## Screening crystals of three elements for a target minimum direct gap

Which of 15 crystals of three elements has a minimum direct gap of 1.4 eV, within 0.1 eV? The minimum direct gap is calculated with RPBE in VASP for one candidate at a time. Previously calculated mean nearest-neighbour distances of the candidates are as follows.

```
candidate  structure  mean nearest-neighbour distance (Å)
Al4As3P         Pmm2                               2.4523
BeGeP2         I-42d                               2.2359
MgHgSe2         P3m1                               2.6662
Ga3AlAs4       P-43m                               2.5055
ScGaN2          R-3m                               2.2053
Al2SbP           R3m                               2.4843
GaBO3           R-3c                               1.5235
SiCO4          P-3m1                               1.4709
Pb7Se3S4         R3m                               3.0723
HfTiO4          Pnc2                               1.9325
Ga3BAs4        P-43m                               2.3055
LuScN2        P4/mmm                               2.3369
HfSiC2          P3m1                               2.0018
AlBN2             Cm                               1.6799
YScN2         P4/mmm                               2.3777
```

For crystals of three elements, earlier results indicate that minimum direct gaps mostly fall as mean nearest-neighbour distances rise. Candidates are chosen accordingly. The first candidate is Al2SbP, with a minimum direct gap of 0.4 eV. The value is too low. ScGaN2, with a smaller mean nearest-neighbour distance of 2.2053 Å, comes next and gives 2.5 eV. A straight line through the last two results puts the target at a mean nearest-neighbour distance of about 2.3514 Å. Nearest among those left: LuScN2 (2.3369 Å), giving 0.2 eV. The last two results, joined by a straight line, place the target near a mean nearest-neighbour distance of 2.2682 Å. BeGeP2, with 2.2359 Å, is closest of those left. Result: 1.4 eV. This is the crystal that was sought. The search ends.